NbMoSe4 (single layer): search over share of Se replaced by S for a target lattice parameter b

I want to find the share of Se replaced by S at which the lattice parameter b of NbMoSe4 (single layer) reaches 5.696 Å, within 0.006 Å, using GFN1-xTB calculations in tblite 0.8.0. Runs are possible at 0, 25, 50, 75 and 100 % and at no other setting.

I started at 0 % and got 5.763 Å. My starting point was already at the end of the range, and the result there was too high. That leaves only one direction to go, so the next run was 50 %, which gave 5.693 Å. Close enough to 5.696 Å. Search done. For exactly 5.696 Å, interpolation between runs gives a setting of about 47.9 %.